At which thickness of a hydrogen-capped film with (10-10) faces does the electron affinity of SiGe3 (P6_3mc) reach 3.676 eV, to within 0.020 eV? Calculations with PBE in GPAW 26.7.0 can answer that. Not every setting is open to calculation. Runs can be carried out at 3.5, 7, 10.4 and 13.9 Å only.

The first run, at 13.9 Å, gives 3.747 eV.

With the first run at a limit of the range and its value too high, the remaining candidates all lie on one side. Trying 10.4 Å next gives 3.666 eV. That meets the target within the tolerance, so no further runs are needed.